Which pressure gives ZrSiO4 (I4_1/amd) a minimum direct gap of 5.11 eV, within 0.03 eV? To find out, we ran PBEsol calculations in VASP at several settings. We were able to run the calculations at 0, 5, 10 and 20 GPa, and at no other settings.

The initial setting is 0 GPa, and it gives 4.95 eV.

The starting setting was at one end of the range, and the value it produced is too low. This leaves only settings on one side to try. We therefore continue with 10 GPa, which yields 5.25 eV.

Based on a linear estimate through the last two runs, the target should lie at about 5.3 GPa. At 5 GPa, the nearest available setting, the result is 5.11 eV.

The result is close enough to the target of 5.11 eV, and the search stops after three runs.

The complete set of runs, in order of execution, is given in the table that follows.

| pressure (GPa) | minimum direct gap (eV) |
|---|---|
| 0 | 4.95 |
| 10 | 5.25 |
| 5 | 5.11 |